At which biaxial strain in its plane does the electron affinity of MnPbI2Cl2 (single layer) reach 3.828 eV, within 0.004 eV? revPBE calculations in GPAW 26.7.0 answer this. The geometries were relaxed with PBEsol prior to these calculations. Calculations are available only at 0, +1.2, +2.4 and +4.8 %.

At +2.4 %, the starting point, the result is 3.770 eV. The value is below the target. With one point the direction is unknown, so the next run is at +4.8 %, giving 3.830 eV. This satisfies the tolerance. No more settings are tried. Interpolating between runs gives about +4.72 % for exactly 3.828 eV.